Calculations with PBEsol, carried out in VASP 6.6.1, are used to find the biaxial strain in the (001) plane that brings the in-plane stress of GaIn2As2P (Cm) to 1.47 GPa, within 0.20 GPa. Runs exist for -2, -1, +1 and +2 % only.

The first run, at −2 %, gives −2.26 GPa.

So far the result is too low, and more stretching needs more tensile stress. The search therefore moves to −1 %, which gives −1.10 GPa.

On a straight line through the previous two results the target falls at about +1.2 %. Running at +1 %, the nearest setting, gives 1.03 GPa.

A further step in the same direction, to +2 %, returns 1.98 GPa.

The search ends without a match. The target of 1.47 GPa falls between the results for +1 % and +2 %, two neighbouring settings, and neither is within the tolerance. +1 % is closer, with 1.03 GPa, and a straight line between the results meets the target at about +1.5 %.